# Determination of the strain along [110] under uniaxial stress at which Ba2Hf2SO5 (I4/mmm) attains a target mean nearest-neighbour distance

The aim was to find the strain along [110] under uniaxial stress for which the mean nearest-neighbour distance of Ba2Hf2SO5 (I4/mmm) equals 2.321 Å to within 0.001 Å. To this end, PBE calculations were run with VASP. Only the settings -2.25, -1.5, -0.75 and 0 % can be used for the runs.

Initially, -1.5 % was used, and 2.315 Å was obtained. So far the result is too low. It is known that stretching a crystal usually moves its atoms apart. Accordingly, -0.75 % is chosen as the next setting, and 2.321 Å is obtained. The tolerance is met, and the search is concluded with two runs in total.